For GaBSbN (R3m), I determine with PBEsol calculations in VASP the pressure at which the lattice parameter a comes to 3.38 Å within 0.01 Å. Calculations were feasible at 0, 3, 6, 9 and 12 GPa and at no other setting.

At 12 GPa, the first calculation yields 3.35 Å.

At this point my result was too low. It is known that pressure usually shortens the lattice parameters, so the next setting I chose was 9 GPa, and it yielded 3.38 Å. This matches the target of 3.38 Å within the tolerance, so I stopped the search after two runs.